This part records a search among 9 crystals of four elements for an effective electron mass of 0.37 mₑ, within 0.01 mₑ. Each candidate was calculated on its own with r2SCAN in VASP.

Here are the candidates with their minimum direct gap, as found in earlier calculations:

```
candidate   structure  minimum direct gap (eV)
YAlGa2N4        I-4m2                     1.02
YSc2In3N6          Cm                     1.52
LuScIn2N4        P2/m                     2.44
K2LiSbI6        Fm-3m                     2.45
Y4HfGe3O14       R-3m                     4.39
Zn3GaInO6         R3m                     0.87
Mg2Zn3CdO6         Cm                     1.68
LuYSi2O7           C2                     5.36
ZrGe2SnO6      P4/mmm                     1.93
```

Among crystals of four elements, the earlier calculations mostly pair a larger minimum direct gap with a larger effective electron mass. I applied this rule only to crystals of four elements when choosing the next candidate.

I calculated Y4HfGe3O14 first. The result was 0.45 mₑ.

To bring the value down, I turned to a crystal with a smaller minimum direct gap. That was K2LiSbI6, at 2.45 eV, which gave 0.37 mₑ.

The value is close enough to 0.37 mₑ, so this crystal is the one I wanted, found after two runs.